The band gap of ZrTiGe2O6 (I4mm) depends on the pressure. We look for the setting that gives 1.446 eV, within 0.006 eV. Each run uses PBEsol in the unnamed code. We restrict the search to the settings we can compute, which are 0, 5, 10 and 15 GPa.

The search starts at 0 GPa, with a result of 1.499 eV.
The first run used a setting at one end of the range and gave a value that is too high. Only settings on one side remain. The next run therefore uses 5 GPa, which gives 1.446 eV.
This is close enough. We end the search here.